The density of crystals of two elements: a search for a given value

Calculations with PET-OMat-S in UPET were made, one candidate at a time, to find which of 11 crystals of two elements reached a density of 8.0 g/cm³, within 0.4 g/cm³.

The following table lists the known mean atomic mass of each candidate.

| candidate | mean atomic mass (u) |
|---|---|
| Ni3Pd (Fm-3m) | 71 |
| LiSi (Immm) | 18 |
| WMo3 (Fm-3m) | 118 |
| Co3Pd (R-3m) | 71 |
| YC6 (Pm-3m) | 23 |
| PtRu3 (Cu3Au type) | 125 |
| Co5Mo3 (R32) | 73 |
| ZrO2 (P2_1/c) | 41 |
| MnTe (rock salt) | 91 |
| CoCu8 (I4/mmm) | 63 |
| Si7Ge (C2/m) | 34 |

Among crystals of two elements, earlier results had shown that a higher mean atomic mass was mostly accompanied by a higher density. I used this to choose the next candidate.

The calculation for WMo3, the first candidate, gave 12.3 g/cm³. The value exceeded the target, and Co5Mo3, whose mean atomic mass of 73 u was lower, was calculated next. It gave 9.7 g/cm³. A straight line through the last two results gave about 44 u for the mean atomic mass at the target. The candidate left closest to this was ZrO2, at 41 u, and it gave 5.7 g/cm³. A linear estimate from the last two results put the target near a mean atomic mass of 59 u. The closest remaining candidate was CoCu8 (63 u), which gave 9.0 g/cm³. The search ended without a match. Based on the results and the rule that guided the search, the wanted crystal should have had a mean atomic mass between 41 u and 63 u, but none of the untried candidates fell in that range. The closest result was that of CoCu8, at 9.0 g/cm³.